We seek, among 11 crystals of four elements, one with an effective electron mass of 0.102 mₑ (tolerance 0.010 mₑ). Candidates are calculated one by one with PBE in VASP. Before these calculations, the structures were relaxed with PBEsol.

From earlier calculations, the band gaps of the candidates are as follows.

```
candidate     structure  band gap (eV)
AlGaIn2S6         P-6m2           0.40
Mg2TiSnO6            R3           3.17
Cs2Pb2Br3Cl3       Pmmm           1.60
MgZnIn4O8         F-43m           1.69
Mg2ZnCdO4          P3m1           1.02
Si2Ge3SnN8         Imm2           2.17
Hf2SiGeO8          Immm           1.64
BaSrZr2O6         Fm-3m           3.29
HfSnPb2O6          Pmm2           2.43
ScGaInN3           P3m1           1.63
Ca4BiSbO           I4mm           0.83
```

In earlier results for crystals of four elements, the band gap and effective electron mass mostly rise together, a larger band gap going with a larger effective electron mass. This shapes the choice. Starting with BaSrZr2O6, the calculated effective electron mass is 0.488 mₑ. Above target, so the next candidate has a smaller band gap. This is ScGaInN3, at 1.63 eV, giving 0.382 mₑ. Since the value exceeds the target, we choose a smaller band gap: AlGaIn2S6 (0.40 eV), which gives 0.098 mₑ. We have found the crystal matching 0.102 mₑ, after three runs.